Worked example: choosing among crystals of space group Fmmm by density

Using PBE calculations in the unnamed code, one crystal at a time, we look among 15 crystals of space group Fmmm for a density of 20.3 g/cm³, within 0.5 g/cm³.

For each candidate we already know the mean atomic mass, as shown in the following table.

```
candidate	mean atomic mass (u)
Ca	40.1
Zr2C	64.8
Re	186.2
Ga2SnO4	46.0
SiC2	17.4
Al2O	23.3
P	31.0
Ge2Sn3	100.3
Ti2W3	129.5
HfSi2N2	52.5
Ti2MoGe6	69.7
K	39.1
SnSe2	92.2
Si	28.1
W2Mo3	131.1
```

Earlier results for crystals of space group Fmmm show that those with a higher mean atomic mass mostly have a higher density, and we use this to guide the choice among the candidates.

We start with SnSe2, for which the calculation gives 6.0 g/cm³. That falls short, so we pick a candidate with a higher mean atomic mass, namely Re (186.2 u), which yields 20.6 g/cm³. The result meets the condition, so this is the crystal sought, found after two runs.